The question here is which of 11 films that contain calcium has a density of states near the Fermi level of 0.87 states/eV per atom, within 0.02 states/eV per atom. The density of states near the Fermi level is calculated for one candidate at a time with PBE in the unnamed plane-wave code. The table below lists the mean nearest-neighbour distance of each candidate, taken from earlier calculations.

```
candidate,crystal structure,film,mean nearest-neighbour distance (Å)
CaEuSb4(010),–,"9 Å, Eu at the surface",3.02
CaLaCu4Ge4(010),C2/m,6.3 Å,2.57
CaAg4Bi2(10-10),R-3m,7.0 Å,2.87
CaGa2(11-20),P6_3/mmc,9.0 Å,2.79
Ca3Cu2Cl2O4(101),I4/mmm,3.8 Å,2.18
CaMn5S6(100),C2/m,16.6 Å,2.50
CaMgSb4(010),–,"9 Å, Mg at the surface",2.97
CaSb2(010),P2_1/m,6.4 Å,3.09
SrCa5(100),C2/m,13.0 Å,3.86
Ba5CaAl4Si4(010),–,"10 Å, Ca at the surface",2.87
CaSiGe(11-20),R3m,5.9 Å,2.63
```

As earlier results for films that contain calcium show, those with a larger mean nearest-neighbour distance tend to have a higher density of states near the Fermi level, which serves as a guide in choosing candidates. The first candidate is CaLaCu4Ge4(010), with a density of states near the Fermi level of 0.48 states/eV per atom. The result is too low, so the next candidate should have a larger mean nearest-neighbour distance: CaEuSb4(010), at 3.02 Å, which gives 0.69 states/eV per atom. Since the value is too low, a crystal with a larger mean nearest-neighbour distance is chosen next. This is CaSb2(010), with 3.09 Å, and it gives 0.87 states/eV per atom. Here the tolerance is met, and this crystal is the one that was looked for.